At which pressure does the mean nearest-neighbour distance of Ti4CN3 (Pmmm) come to 2.1098 Å, within 0.0010 Å? Calculations with r2SCAN in the unnamed plane-wave code answer this. The data set covers 0, 3, 6, 9 and 12 GPa and no intermediate settings.

Starting at 0 GPa gives a value of 2.1165 Å. It is known that pressure usually brings the atoms closer together. With the current value too high, the next setting is 3 GPa, and it gives 2.1096 Å. With the target of 2.1098 Å met within the tolerance, the search ends. Between the runs, an interpolation places exactly 2.1098 Å at about 2.91 GPa.